## Adjusting biaxial strain in its plane to reach a set electron affinity for GaSe (single layer)

Aim: find the biaxial strain in its plane at which GaSe (single layer) has an electron affinity of 3.46 eV, within 0.05 eV. Calculations with r2SCAN in VASP 6.6.1. Available settings for the runs: -1.2, 0, +1.2 and +2.4 %. No other values can be run.

Starting at 0 %, the result is 3.60 eV. Too high. One run does not show which way to go, so a second run at +1.2 %: 3.84 eV. The last two runs, joined by a straight line, put the target near -0.7 %. At -1.2 %, the nearest setting, the result is 3.36 eV. -1.2 % and 0 % are adjacent settings. The target 3.46 eV lies between their results, but neither is within tolerance. Closest: -1.2 %, with 3.36 eV. Linear interpolation between the two reaches the target at about -0.7 %.